**A screen of crystals that contain arsenic by maximum zone-centre phonon frequency without LO shift**

The task is to find, among 9 crystals that contain arsenic, one with a maximum zone-centre phonon frequency without LO shift of 268.8 cm⁻¹, to within 9.0 cm⁻¹. Each candidate is calculated separately with PET-OMat-S in UPET. The following table gives the known mean atomic mass of every candidate.

| candidate | structure | mean atomic mass (u) |
|---|---|---|
| ScNb2AsS4 | P-3m1 | 54.24 |
| Mg3Cu3As4 | P-43m | 56.32 |
| Mg2AsI | P3m1 | 62.61 |
| Sr3As2 | R-3c | 82.54 |
| Nb2V2Si4As3P | I4mm | 54.65 |
| Al3CuAs2S2 | P-4m2 | 44.81 |
| ScCd2AsO6 | P4/mmm | 44.07 |
| AlIn6As5N2 | Cm | 79.89 |
| ZrHfAs4 | Pmn2_1 | 94.90 |

To choose among the candidates, we use what earlier results for crystals that contain arsenic show: a higher mean atomic mass mostly comes with a lower maximum zone-centre phonon frequency without LO shift. The first candidate is Al3CuAs2S2, with a maximum zone-centre phonon frequency without LO shift of 423.2 cm⁻¹. Because this is too high, we try Mg3Cu3As4, which has a higher mean atomic mass (56.32 u), and obtain 270.0 cm⁻¹. With this result the search is complete, and this is the crystal that was looked for.